For Nb2Mo2CN3 (P3m1), the pressure is varied until the mean nearest-neighbour distance reaches 2.1809 Å, within 0.0005 Å. Each value comes from r2SCAN in VASP. The calculations can be run at 0, 1.5, 3, 4.5 and 6 GPa and at no other settings.

We start at 3 GPa and obtain 2.1751 Å.

The value so far is too low. Since pressure usually brings the atoms closer together, the next setting is 1.5 GPa, which gives 2.1778 Å.

From a linear estimate the target lies at about −0.2 GPa. Running at the nearest setting, 0 GPa, yields 2.1807 Å.

This meets the target of 2.1809 Å within tolerance, and the search ends after three runs in total.